We are looking for a crystal among 12 sheets that contain oxygen whose ionisation energy is 9.770 eV to within 0.200 eV. The ionisation energy is calculated for one candidate after another, using PBE0@PBE in GPAW 26.7.0. Keep in mind that a different method, PBE+D3(BJ), was used to relax the crystal structures before these calculations were done.

We begin with what earlier calculations tell us: the band gap of every candidate, shown in the table below.

```
candidate          form  band gap (eV)
SnPbO2         4 layers            2.0
ZrMo2O8    single layer            5.8
CdBiClO2       2 layers            4.8
IO3        single layer            4.1
LiIO4      single layer            5.4
SnO        single layer            4.1
AlOF           2 layers            8.2
Na2SnH6O6      2 layers            6.2
Mg2H2O3        2 layers            5.0
PtO2           2 layers            3.8
CdMoTeO6   single layer            5.5
YIO            2 layers            5.3
```

Our choice was guided by earlier results for sheets that contain oxygen, which show that those with a larger band gap mostly also have a higher ionisation energy.

1. The calculation for YIO, the first candidate, gives 7.272 eV.
2. The result is below the target. Following the rule of thumb, we turn to a larger band gap and try AlOF (8.2 eV), which gives 9.648 eV.

This crystal fulfils the target of 9.770 eV. It is the one we were looking for, found after two runs.